To find the share of Al replaced by Ga at which the band gap of Al3InO6 (R3) comes to 4.975 eV, give or take 0.080 eV, I did a series of HSE06 runs in VASP. All structures come from an earlier relaxation with PBEsol. Runs are possible at 0, 33.3, 66.7 and 100 % and at no other settings.

I began with 0 % and got 5.456 eV. Since the starting setting was already an extreme one and the result was too high, I could only move in one direction. The next run, with 33.3 %, gives 4.963 eV. The target of 4.975 eV is met within the tolerance, and the search stops.